Looking for a target mean nearest-neighbour distance among crystals of space group C2/m

The goal: among 10 crystals of space group C2/m, find a mean nearest-neighbour distance of 2.5556 Å. Within 0.0200 Å is fine. The mean nearest-neighbour distance comes from PBE, run in VASP, candidate by candidate.

What we know going in is the mean atomic mass of every candidate:

```
candidate,mean atomic mass (u)
RbKLa2Te4,114
KZr2BiO6,53
Al3Ni2Cu2,46
TiNi4W,78
Al5Ir,55
CrFe3,55
Nb4C3N2,48
Sr2LaTaN4,69
MnPbS2,82
YSc4AlN6,32
```

In crystals of space group C2/m, earlier results link the two. A higher mean atomic mass mostly means a larger mean nearest-neighbour distance. We let that steer the choice. We start with Al3Ni2Cu2. Its mean nearest-neighbour distance comes out at 2.5109 Å. Below target. Next is Nb4C3N2, whose mean atomic mass is higher, at 48 u. We get 2.0746 Å. The result for Nb4C3N2 moved away from the target. That goes against the rule of thumb. So the mean atomic mass isn't all that counts. We keep going. As the value is below the target, TiNi4W is chosen next for its higher mean atomic mass of 78 u, and it gives 2.5568 Å. That is within the tolerance of the target. So we have found it, after three runs.